### Finding the right biaxial strain in the (001) plane for a chosen Fermi velocity in Ti2ZnPd (P4/mmm)

The goal is a Fermi velocity of 2.604 ×10⁵ m/s for Ti2ZnPd (P4/mmm), give or take 0.020 ×10⁵ m/s. The question is what biaxial strain in the (001) plane gets there. We use PBEsol calculations in VASP to find out. Runs were possible at a fixed set of settings only. These were -3, -2, -1 and 0 %.

At 0 %, the calculation gives 2.720 ×10⁵ m/s.

The search began at an extreme setting. The result came out too high. Only settings on one side can bring it down, so −2 % is next. The new value is 2.508 ×10⁵ m/s.

A linear estimate puts the target at roughly −1.1 %. We try −1 %, the nearest setting, and get 2.616 ×10⁵ m/s.

That meets the target of 2.604 ×10⁵ m/s, so the search is over.

The following table gathers the runs described above, in the order they were done.

| strain (%) | mean Fermi velocity (×10⁵ m/s) |
|---|---|
| 0 | 2.720 |
| −2 | 2.508 |
| −1 | 2.616 |